**Screening crystals of space group Imm2 that contain oxygen for a target mean nearest-neighbour distance**

The question is which of 12 crystals of space group Imm2 that contain oxygen has a mean nearest-neighbour distance of 2.02 Å, within 0.01 Å. The mean nearest-neighbour distance is calculated one candidate at a time with PBEsol in VASP 6.6.1.

The known mean atomic mass of each candidate is given in the following table.

\begin{tabular}{lr}
\hline
candidate & mean atomic mass (u) \\
\hline
Mg2Cd3O5 & 47 \\
Mg3Pb5O8 & 77 \\
Ba3SrNi4O8 & 54 \\
CsRbO2 & 63 \\
Mg4Cd3O7 & 39 \\
SrTi2PbO6 & 49 \\
BaSrZnO3 & 56 \\
KAlRu2O6 & 36 \\
Zn2SiH2O5 & 24 \\
BaSrPdO3 & 63 \\
BaCaNb2O6 & 46 \\
ZrSnPb2O6 & 72 \\
\hline
\end{tabular}

Among crystals of space group Imm2 that contain oxygen, a higher mean atomic mass mostly goes with a larger mean nearest-neighbour distance. The search uses this rule to choose the next candidate.

First, BaSrZnO3 is calculated. The result is 2.20 Å. This is too high. A crystal with a lower mean atomic mass is next: Mg4Cd3O7, with 39 u. It gives 2.02 Å. The target is reached with Mg4Cd3O7, at 2.02 Å. This took two runs.